Reaching a chosen maximum zone-centre phonon frequency without LO shift in Li2Se (antifluorite) by adjusting biaxial strain in the (111) plane

We want to find the biaxial strain in the (111) plane at which Li2Se (antifluorite) attains a maximum zone-centre phonon frequency without LO shift of 371.5 cm⁻¹, to within 1.0 cm⁻¹. This is done with a series of calculations using PBEsol in VASP 6.6.1. The calculations, however, can only be carried out at -2, -1, 0, +1 and +2 %, and at no other settings.

A first calculation at +2 % returns 345.4 cm⁻¹. With the first setting at the end of the range giving a value that is too low, there is only one direction left in which to look. The search therefore continues with 0 %, which yields 351.8 cm⁻¹. The previous step moved toward the target without reaching it. We therefore continue to -2 %, where the result is 371.7 cm⁻¹. This meets the target of 371.5 cm⁻¹ within the tolerance, and so the search is finished. If we interpolate between the calculated points, the value of exactly 371.5 cm⁻¹ corresponds to roughly -1.98 %.